The aim is to find, among 9 crystals that contain potassium, one with a refractive index of 1.52, within a tolerance of 0.03. The calculations use r2SCAN+D3(BJ) in the unnamed plane-wave code and are done one candidate at a time.

The table below lists the band gap of each candidate, taken from earlier calculations.

```
candidate                 band gap (eV)
KLiTa2O6 (Fm-3m)                    2.8
K2S3 (Cmc2_1)                       1.6
KNbO3 (Amm2)                        2.4
KMgF3 (cubic perovskite)            8.4
K2MgZnF6 (Fm-3m)                    6.6
KZnF3 (cubic perovskite)            4.7
KNbO3 (P4mm)                        2.0
K2TaNbO6 (Imm2)                     2.5
KNbO3 (R-3)                         4.4
```

In earlier results for crystals that contain potassium, the refractive index was mostly lower when the band gap was larger. The next candidate is chosen with this in mind. The first candidate is KMgF3, whose refractive index comes out at 1.43. Too low. Moving to a smaller band gap, the search takes K2MgZnF6, at 6.6 eV, which returns 1.46. A straight line through the last two results puts the target at a band gap of about 3.0 eV. Of the remaining candidates, KLiTa2O6 comes nearest (2.8 eV), and it gives 2.19. The value is too high, which points to a larger band gap. The next choice, KZnF3 at 4.7 eV, yields 1.51. The search therefore ends with this crystal.